### Search over biaxial strain in the (001) plane for a chosen density of NiSe (rock salt)

The question is which biaxial strain in the (001) plane brings the density of NiSe (rock salt) to 7.618 g/cm³, within 0.008 g/cm³. Each run uses PET-OMAD-S in UPET 0.3.1. Only the settings 0, +0.5, +1 and +1.5 % are available for runs.

A first calculation at 0 % yields 7.786 g/cm³.

The value so far is too high. Since stretching a crystal usually lowers its density, the next run uses +0.5 %, which gives 7.726 g/cm³.

A linear estimate from the last two runs puts the target near +1.40 %. The closest setting, +1.5 %, yields 7.616 g/cm³.

That meets the target of 7.618 g/cm³ within tolerance. The search stops here, after three runs.